Among 10 crystals that contain zirconium, one with a band gap of 2.90 eV, within 0.10 eV, is wanted. Calculations with PBEsol in GPAW 26.7.0 treat one candidate at a time. A separate relaxation with PBE supplied the crystal structures.

The mean atomic mass of every candidate is already known. The table lists it.

| candidate | structure | mean atomic mass (u) |
|---|---|---|
| Ca2ZrTiO6 | I4/m | 31.52 |
| Zr2Ni2PtRuSi4 | C222 | 70.83 |
| Zr3TiN2 | Amm2 | 58.26 |
| ZrMoS5 | Pm | 49.64 |
| Zr2HfTiO8 | C222 | 44.73 |
| Zr3Si3N8 | Pm | 33.57 |
| ZrO2 | Pca2_1 | 41.07 |
| ZrCdB2O6 | R-3 | 32.12 |
| Ba2ZrHfO6 | Fm-3m | 64.04 |
| ZrCo6Ge6 | P6/mmm | 67.74 |

Among crystals that contain zirconium, a higher mean atomic mass has in earlier results mostly gone together with a smaller band gap. The search draws on this tendency.

The first candidate is ZrO2. Its band gap comes out as 3.77 eV. The result exceeds the target. We therefore turn to ZrMoS5, whose mean atomic mass of 49.64 u is higher. Its value is 0.00 eV. The straight line through the previous two results points to a mean atomic mass of about 43.05 u. The nearest candidate left is Zr2HfTiO8, whose mean atomic mass is 44.73 u. The result is 2.93 eV. This meets the target of 2.90 eV within the tolerance. The crystal sought has been found after three runs.